Using LDA in VASP, I looked for the biaxial strain in the (001) plane that brings the band gap of CsPbBr3 (cubic perovskite) to 1.12 eV, to within 0.02 eV. I should say that runs are possible at -0.75, 0, +0.75 and +1.5 % and at nothing in between.

At 0 %, the first calculation gave 1.16 eV. This is above the target, but a single run doesn't show which way to move. A second run at -0.75 % gave 1.05 eV. So no available setting works here. The results for the neighbouring settings -0.75 % and 0 % bracket 1.12 eV, but both miss the tolerance. 0 % is the closer one, giving 1.16 eV. If we join the two results with a straight line, it reaches 1.12 eV at about -0.27 %.